### Screening crystals that contain cadmium for a given band gap

Here 9 crystals that contain cadmium are screened for a band gap of 0.52 eV, within 0.04 eV. The band gap of each candidate is computed separately with PBEsol in GPAW 26.7.0.

The candidates are listed below together with their formation energy. Each value is taken from earlier calculations.

```
candidate            formation energy (eV/atom)
Zn2Cd2TeSeS2 (Fmm2)                     -0.5776
Cd2Co (Fddd)                             0.1789
Mg2CdHgTe4 (Cm)                         -0.5401
Nb2ZnCdO7 (C2)                          -2.1832
VCdBiO6 (P-1)                           -1.4401
CdSnPbSe3 (I4mm)                        -0.4600
CdCu4HgSi2O8 (Pm)                       -1.2687
MgCdAsCl (P3m1)                         -0.5369
CdB (P6_3/mmc)                           0.5622
```

The choice of candidates rests on earlier results for crystals that contain cadmium. In these, the band gap is mostly smaller where the formation energy is higher.

Cd2Co is calculated first. The result is 0.00 eV.

Since the result is too low, CdSnPbSe3 is chosen next for its lower formation energy of -0.4600 eV/atom. It yields 0.00 eV.

Being below the target, this calls for a candidate with a lower formation energy. Mg2CdHgTe4, at -0.5401 eV/atom, gives 1.01 eV.

Since the result lies above the target, a crystal with a higher formation energy is taken next: MgCdAsCl, at -0.5369 eV/atom, which gives 0.00 eV.

The search closes here without a result. The rule that guided it, applied to the values obtained, calls for a formation energy from -0.5401 eV/atom to -0.5369 eV/atom. No untried candidate lies in that range. Of the crystals computed, Mg2CdHgTe4 came closest, with 1.01 eV.